### Determination of the strain along [001] under uniaxial stress at which ScAuSn (half-Heusler) attains a prescribed density

The aim is to find the strain along [001] under uniaxial stress that brings the density of ScAuSn (half-Heusler) to 8.61 g/cm³, within 0.01 g/cm³. This is done by a sequence of calculations with PBE in GPAW 26.7.0. The settings open to calculation are restricted to -1.5, 0, +1.5 and +3 %.

A value of 8.70 g/cm³ results from the first run, at 0 %. The value obtained so far is too high. Since stretching a crystal usually lowers its density, the next run is made at +3 %, which gives 8.61 g/cm³. With this result the target of 8.61 g/cm³ is reached within the tolerance, and the search is ended.